## Matching a desired longitudinal speed of sound within a set of crystals of four elements

The task is to find, among 12 crystals of four elements, a crystal whose longitudinal speed of sound is 6.203 km/s, allowing a deviation of 0.100 km/s. We calculate the candidates one after another with SevenNet-0 in SevenNet.

Before we begin, it is helpful to see the volume per atom of each candidate. The values in the table come from earlier calculations.

<table>
<tr><th>candidate</th><th>structure</th><th>volume per atom (Å³)</th></tr>
<tr><td>Ni6Pt2Si7Ge</td><td>Pm</td><td>13.2</td></tr>
<tr><td>LuAlGa2O6</td><td>R3</td><td>10.5</td></tr>
<tr><td>Be7HgTe2S6</td><td>P3m1</td><td>17.7</td></tr>
<tr><td>AlTlAsP</td><td>P3m1</td><td>26.2</td></tr>
<tr><td>NbW2CN2</td><td>Cm</td><td>10.7</td></tr>
<tr><td>Ga2SiGeO7</td><td>Cm</td><td>11.5</td></tr>
<tr><td>MgSc2N2F2</td><td>F-43m</td><td>13.7</td></tr>
<tr><td>AlGaInSb3</td><td>P1</td><td>28.0</td></tr>
<tr><td>ZnAgPO4</td><td>I-4</td><td>14.3</td></tr>
<tr><td>TiCoRhRu</td><td>Pmmm</td><td>13.5</td></tr>
<tr><td>Na4Ta3SbO12</td><td>P-1</td><td>12.0</td></tr>
<tr><td>BaSrHf2O6</td><td>Cmmm</td><td>14.5</td></tr>
</table>

To choose among the candidates, we can draw on earlier results for crystals of four elements. In these, crystals with a larger volume per atom mostly have a lower longitudinal speed of sound.

1. For the first run we choose AlTlAsP, and obtain 3.976 km/s.
2. Because this is too low, the next run is for BaSrHf2O6, a crystal with a smaller volume per atom (14.5 Å³). It yields 6.029 km/s.
3. The last two results define a straight line, which reaches the target at a volume per atom of approximately 13.5 Å³. The remaining candidate nearest to this is TiCoRhRu, with 13.5 Å³, and it gives 5.288 km/s.
4. Here the rule of thumb fails: the result for TiCoRhRu is further from the target. The volume per atom is a useful guide, but not a complete one. We are below the target, so we look for a smaller volume per atom. The choice falls on LuAlGa2O6, with 10.5 Å³, which gives 6.318 km/s.
5. From a straight line through the last two results we estimate a volume per atom of about 10.8 Å³. The best match among the remaining crystals is NbW2CN2 (10.7 Å³), for which we find 6.152 km/s.

This crystal meets the target within the tolerance, which concludes the search.